At which strain along [110] under uniaxial stress does the volume per atom of Fe4Co2NiPd (P4mm) come to 11.465 Å³, within 0.006 Å³? Calculations with PBEsol in VASP answer this. The data set covers -2, -1, 0, +1 and +2 % and no intermediate settings.

The first run, at 0 %, gives 11.544 Å³. So far the result is too high, and stretching a crystal usually gives it more volume. This points to −1 % as the next setting. It gives 11.492 Å³. Still short of the target, though in the right direction. Going on to −2 % gives 11.464 Å³. That result is close enough to 11.465 Å³, and the search stops after three runs. Between the runs, an interpolation places exactly 11.465 Å³ at about −1.96 %.